**Dependence of the refractive index at 589 nm of GeCl3 (R-3) on the pressure**

I looked for the pressure at which the refractive index at 589 nm of GeCl3 (R-3) reaches 1.85, within 0.01, by calculating it with HSE06+D3 in VASP 6.6.1. Only 0, 1, 2, 3 and 4 GPa can be used as settings.

At 0 GPa, the first calculation yields 1.70. The value from the first run, taken at an end of the range, was too low. The settings left to try all lie on the same side of it. Of these, 2 GPa is next, with a result of 1.82. Since the last step did not go far enough, I moved on to 3 GPa and obtained 1.85. That is close enough to the target of 1.85, and no further runs were needed.